Finding a target shear modulus among crystals that contain copper

Using MACE with MACE-MPA-0+D3(BJ), candidates from 14 crystals that contain copper are calculated one by one until one has a shear modulus of 23 GPa within 1 GPa.

Known values of the volume per atom, from earlier calculations, for each candidate:

| candidate | structure | volume per atom (Å³) |
|---|---|---|
| AlIn2Cu3O6 | C2/m | 12.648 |
| GaCuS2 | R-3m | 18.833 |
| ScAlCu2O4 | C2/m | 11.395 |
| In2Cu2TeS3 | C2 | 23.031 |
| GaTlCu2S4 | I-4 | 20.086 |
| Cu3AgO2 | R-3m | 13.920 |
| ScIn3Cu4O8 | C2/m | 13.724 |
| AlInCu2O4 | C2/m | 12.024 |
| NbCuO3 | Cc | 11.358 |
| NaTiCuN2 | P-4m2 | 13.827 |
| InCuO2 | R-3m | 14.043 |
| Sc2InCu3O6 | C2/m | 13.260 |
| Y4Cu4SeS3O4 | I4mm | 15.117 |
| GaInCu2O4 | P2/m | 12.597 |

The choice is guided by earlier results for crystals that contain copper: where the volume per atom is larger, the shear modulus is mostly lower.

A first calculation, for In2Cu2TeS3, returns 20 GPa. That is too low, so a crystal with a smaller volume per atom is next: GaTlCu2S4, whose volume per atom is 20.086 Å³. It gives 23 GPa. This is the crystal that was looked for. It meets 23 GPa, and the search needed two runs.